Among 11 crystals of space group Pmmm, I look for a density of states near the Fermi level of 0.30 states/eV per atom within 0.02 states/eV per atom. Each candidate is calculated in turn with PBEsol in GPAW.

From earlier calculations, I have the following values of volume per atom for the candidates.

| candidate | volume per atom (Å³) |
|---|---|
| GaInNi4Sn2 | 14.53 |
| TiNbV2Si4 | 13.76 |
| FeCoPdPt | 13.11 |
| Ti3NbGe4 | 15.78 |
| ZrVSi2 | 15.09 |
| MnFe2Ni2Pt3 | 12.90 |
| FePd3 | 14.03 |
| CsLaSi4 | 27.13 |
| TiMnGa2 | 14.13 |
| Na6SiTe | 37.15 |
| MnFeNiPt | 12.15 |

Since earlier results for crystals of space group Pmmm mostly pair a larger volume per atom with a lower density of states near the Fermi level, I use the volume per atom to pick which candidate to try. The first candidate is Ti3NbGe4, for which I obtain 0.59 states/eV per atom. Too high. A crystal with a larger volume per atom comes next, namely CsLaSi4 at 27.13 Å³, which gives 0.31 states/eV per atom. This crystal matches the target of 0.30 states/eV per atom within the tolerance, so it is the one I was looking for. The search took two runs.